Finding the strain along [100] under uniaxial stress that gives MgZn3Si2Sn2N8 (C2) a chosen volume per atom

Using PBE in VASP, we look for the strain along [100] under uniaxial stress that brings the volume per atom of MgZn3Si2Sn2N8 (C2) to 12.266 Å³, with a tolerance of 0.009 Å³. The available settings are limited to -1.2, 0, +1.2 and +2.4 %.

Our first try is at 0 %, which gives 12.209 Å³. Our current value is too low, and stretching a crystal usually gives it more volume. The search therefore moves to +2.4 %, which gives 12.330 Å³.

From a straight line through the previous two runs, the estimate is about +1.1 %. The next run is at +1.2 %, as near to it as we can get, giving 12.271 Å³. The result falls within the tolerance, so the search is finished after three runs.